At which strain along [111] under uniaxial stress does CeO2 (fluorite) attain a mean nearest-neighbour distance of 2.3417 Å, within 0.0009 Å? r2SCAN calculations in VASP 6.6.1 address this. We considered exclusively the values 0, +1.5, +3 and +4.5 %.

Starting from +1.5 %, the result is 2.3471 Å. Above target after one run, the search continues at 0 %, with a result of 2.3535 Å.

Linear estimation from the last two points suggests about +2.8 %, so +3 % is run next, yielding 2.3413 Å. Since this matches the target of 2.3417 Å within the tolerance, no further runs are needed.